This section determines, by PBE calculations in VASP, the pressure for which the minimum direct gap of Cs2Pb2I3Br3 (Pmmm) is 0.83 eV, within 0.02 eV. Before these calculations, the structures had been relaxed with PBEsol. Runs are restricted to the settings 0, 0.5, 1 and 2 GPa.

The initial run is made at 1 GPa and gives 1.00 eV. Since the value is too high and its dependence on the setting is not yet known, a further run is made at 0 GPa. It gives 1.18 eV. A linear estimate from the last two runs places the target near 1.94 GPa. The closest available setting is 2 GPa, which gives 0.83 eV. As this is within the tolerance of the target value, no further runs were made. The search required three runs.